Among 11 crystals of space group P4/mmm, a crystal is sought with a density of 6.60 g/cm³, within a tolerance of 0.30 g/cm³. The density of each candidate is calculated in turn with MS2, using VASP.

The table below gives the mean atomic mass of every candidate, which is known in advance.

```
candidate  mean atomic mass (u)
Hf2CN                     95.75
MnPt                     125.01
Zr2CN                     52.12
ZrTiN2                    41.78
CsKAu2                   141.49
TiNbH4                    24.13
TiNbRu2                   85.73
Sr2HfRuO6                 55.08
HfTaCN                    96.36
NbAl3Ni2                  48.54
NbMo2                     94.94
```

Previous results for crystals of space group P4/mmm indicate that the density is mostly higher where the mean atomic mass is higher. This relation informs the selection.

1. TiNbH4 is calculated first and gives 5.39 g/cm³.
2. Since the value falls short of the target, the next candidate should have a higher mean atomic mass. The choice falls on ZrTiN2 (41.78 u), which gives 6.38 g/cm³.

Accordingly, this is the crystal that was looked for, and no further candidates need be examined.